Screening crystals of space group Imm2 for a target net spin moment per atom

This search covers 12 crystals of space group Imm2. We seek a net spin moment per atom of 1.075 μB within 0.040 μB. Each candidate is calculated in turn with PBEsol in VASP.

Known values of mean nearest-neighbour distance from earlier calculations:

```
candidate	mean nearest-neighbour distance (Å)
Mg2Cu2SiGeO8	1.8077
NbV2WO8	1.9501
Co3Ag	2.4264
Nb2VSnO8	1.9920
Mn2CdSe2S	2.4531
FeNi2Pt2	2.4665
CoPt	2.5722
Al2Co3GeO8	1.8664
SrEuSi3Ge	2.6013
ZrRuSnPbO6	2.0856
TaNbV2O8	1.9637
Ta2CrCN2	2.0901
```

For crystals of space group Imm2, mean nearest-neighbour distance and net spin moment per atom mostly rise together in earlier results. A larger mean nearest-neighbour distance therefore suggests a larger net spin moment per atom.

A first calculation, for Nb2VSnO8, gives 0.204 μB. Below the target, the search moves to a larger mean nearest-neighbour distance and takes FeNi2Pt2 (2.4665 Å). This gives 0.967 μB. By a straight line through the last two points, the target lies near a mean nearest-neighbour distance of 2.5337 Å. We take CoPt, with 2.5722 Å, and obtain 1.087 μB. It meets the target within the tolerance. The search ends after three runs.